Calculations with PBE in SIESTA are used to find the biaxial strain in the (100) plane at which the minimum direct gap of K3Cd2Cl7 (I4/mmm) comes to 2.73 eV, within 0.01 eV. Only the settings -2.25, -1.5, -0.75 and 0 % are available for runs.

Starting at -0.75 %, the calculation gives 2.76 eV.

With the result too high and only one point so far, a second run at 0 % is needed. It yields 2.73 eV. The result lies within the tolerance, and the search stops here.